**A search of crystals of space group P-3m1 that contain oxygen for a given density**

Task: find which of 16 crystals of space group P-3m1 that contain oxygen has a density of 5.73 g/cm³, within 0.20 g/cm³. Density is calculated one candidate at a time with rev-vdW-DF2 in VASP.

The candidates, with their known mean atomic mass:

| candidate | mean atomic mass (u) |
|---|---|
| Pb2Sb2O5 | 82.0 |
| MnH2O2 | 17.8 |
| Cr2Ge2O5 | 36.6 |
| Ga2Cd2O5 | 49.4 |
| Ga2CdSnO6 | 46.7 |
| Y2Ge2O5 | 44.8 |
| ZrMo2O8 | 37.4 |
| NiO2 | 30.2 |
| MgH2O2 | 11.7 |
| Al2Ge2O5 | 31.0 |
| Ni3PtO8 | 41.6 |
| WMoO4 | 57.3 |
| Ge2As2O5 | 41.7 |
| Sc2Ge2O5 | 35.0 |
| Lu2Ge2O5 | 63.9 |
| CdH2O2 | 29.3 |

The choice is guided by earlier results for crystals of space group P-3m1 that contain oxygen: where the mean atomic mass is higher, the density is mostly higher as well.

1. Starting with Ga2Cd2O5, the calculated density is 6.90 g/cm³.
2. ZrMo2O8 follows, chosen for its lower mean atomic mass of 37.4 u. Result: 3.82 g/cm³.
3. The last two results, joined by a straight line, point to a mean atomic mass of about 44.8 u. Next is Y2Ge2O5 (44.8 u): 5.04 g/cm³.
4. Linear estimate: mean atomic mass near 49.0 u. The nearest remaining candidate, Ga2CdSnO6 at 46.7 u, gives 6.24 g/cm³.

The search rule, applied to the data collected, narrows the required mean atomic mass to between 44.8 u and 46.7 u. None of the candidates still untested lies inside these limits. Ga2CdSnO6 came closest, with 6.24 g/cm³. The search is therefore stopped without a crystal that meets the target of 5.73 g/cm³.